### Target refractive index among crystals that contain barium

Using PBE in Quantum ESPRESSO, we look through 8 crystals that contain barium one by one for a refractive index of 2.4, within 0.1. For the structures, we used geometries relaxed with PBEsol. The band gap of each candidate is already known from earlier calculations and is listed below.

```
candidate          structure  band gap (eV)
Ba2YTaO6               Fm-3m          3.527
BaSrTi2O6               Amm2          2.049
BaCaZrHfO6             F-43m          3.518
Ba2ZrHfO6              Fm-3m          3.473
BaTiO3                  Amm2          2.187
Ba2LaTaO6              Fm-3m          3.597
BaZrO3      cubic perovskite          3.236
BaF2                fluorite          6.859
```

The choice is guided by earlier results for crystals that contain barium, in which candidates with a larger band gap mostly have a lower refractive index.

A first calculation, for Ba2LaTaO6, yields a refractive index of 2.2.

The value falls short of the target, which points to a smaller band gap. The next candidate is BaTiO3, with 2.187 eV, giving 2.4.

This is the crystal in question, found after two runs.